## Finding a crystal with the right transverse speed of sound among crystals of three elements

Among 11 crystals of three elements, which one has a transverse speed of sound of 3.15 km/s, within 0.07 km/s? We calculate the transverse speed of sound one candidate at a time with PET-MAD-S 1.6 in UPET 0.3.1. Here is the volume per atom for each candidate, taken from earlier calculations:

```
candidate  structure  volume per atom (Å³)
HfPt4Ge        P-6m2                  16.3
WMoC           I-4m2                  12.4
NaSnN         P6_3mc                  17.6
Pd6Si2Ge         P-6                  14.4
InCuSn        I4/mmm                  21.1
Ta5VC6          C2/m                  10.8
ScInN2          P2/m                  11.9
CsLi2Cl3        Cmcm                  27.0
Sr4H3F5        P-43m                  16.2
VWSi2           Pmmm                  13.4
Ta3NbN5           Cm                  11.2
```

What guides the choice is a trend in earlier results for crystals of three elements: where the volume per atom is larger, the transverse speed of sound is mostly lower. Our first pick is CsLi2Cl3. It comes out at 1.64 km/s. We're below the target, so we pick NaSnN, whose volume per atom of 17.6 Å³ is smaller. That gives 3.08 km/s. This is the one we wanted, and the search ends after two runs.